Among 11 crystals of three elements, one with an effective electron mass of 0.42 mₑ within 0.02 mₑ is sought. Each candidate is calculated separately using PBE+D3(BJ) in CP2K 2026.2.

Values of the minimum direct gap from earlier calculations are available for the candidates and are summarised below.

| candidate | structure | minimum direct gap (eV) |
|---|---|---|
| ZnPbO2 | P4/nmm | 0.978 |
| HgSO4 | F-43m | 1.423 |
| Ca2PI | R-3m | 1.820 |
| ZnCdSe2 | P3m1 | 0.658 |
| KAuF4 | I4/mcm | 2.291 |
| AlAgS2 | P3m1 | 1.817 |
| GaInP2 | R3m | 0.622 |
| HgPbSe2 | P3m1 | 0.690 |
| Ga2SeS | P6_3mc | 1.160 |
| GaCuCl4 | P2/m | 0.667 |
| MgB2F8 | P-3m1 | 8.069 |

For crystals of three elements, earlier results indicate that the effective electron mass is mostly larger when the minimum direct gap is larger. This rule guided the next choice.

1. Ga2SeS is calculated first. Its effective electron mass is 0.16 mₑ.
2. Too low a value calls for a larger minimum direct gap. The next candidate, AlAgS2 with 1.817 eV, gives 0.20 mₑ.
3. The value is under the target. Next is KAuF4, whose minimum direct gap is larger, at 2.291 eV. The result is 3.12 mₑ.
4. From the last two results, a linear estimate gives roughly 1.853 eV for the minimum direct gap. The candidate left that comes nearest is Ca2PI (1.820 eV). It gives 0.43 mₑ.

This crystal is therefore the one that was looked for.